A crystal with a mean nearest-neighbour distance of 1.94 Å, to within 0.03 Å, is to be found among 13 crystals of space group Pm. Each candidate is calculated in turn with PET-OMat-S in UPET 0.3.1.

The following table gives the known mean atomic mass of each candidate.

| candidate | mean atomic mass (u) |
|---|---|
| ScRh6C2S2 | 68.2 |
| TiPtIr2Si4 | 92.5 |
| NiPd2IrSi4 | 72.0 |
| Ti2V2Si3Ge | 44.3 |
| Ta3NbO10 | 56.8 |
| Zr4Pd3PtGe4 | 97.5 |
| Ti3MoSi3Ge | 49.6 |
| Y2Al3Ga3N8 | 36.2 |
| In2AsN | 79.6 |
| SbAs3 | 86.6 |
| ZrHfGeSnO8 | 49.1 |
| AlB5As6 | 44.2 |
| Ni3RuSi3Ge | 54.3 |

The choice was guided by earlier results for crystals of space group Pm, in which the mean nearest-neighbour distance is mostly larger where the mean atomic mass is higher.

First, Ti3MoSi3Ge is calculated, giving a mean nearest-neighbour distance of 2.50 Å. A crystal with a lower mean atomic mass is required, as the last value is too high. Y2Al3Ga3N8, whose mean atomic mass is 36.2 u, yields 1.96 Å. The target of 1.94 Å is matched within the tolerance by this crystal, and the search was closed after two runs.